This section shows how the biaxial strain in the (0001) plane needed for a density of 7.35 g/cm³ in HfSnO4 (P-3m1) can be found by calculation. We accept a deviation of 0.02 g/cm³ and use PBE+D3(BJ) in VASP. The calculations can be carried out only at the following settings: -2, -1, 0, +1 and +2 %.

We begin at +2 % and obtain 7.05 g/cm³. The current value is too low. From physics we expect the following: stretching a crystal usually lowers its density. Following this, we continue with 0 % and obtain 7.24 g/cm³. Assuming a straight line through the two most recent points, we expect the target at about -1.2 %. The run at -1 %, the nearest available setting, gives 7.34 g/cm³. The result meets the target of 7.35 g/cm³ within the tolerance, and no further runs are needed.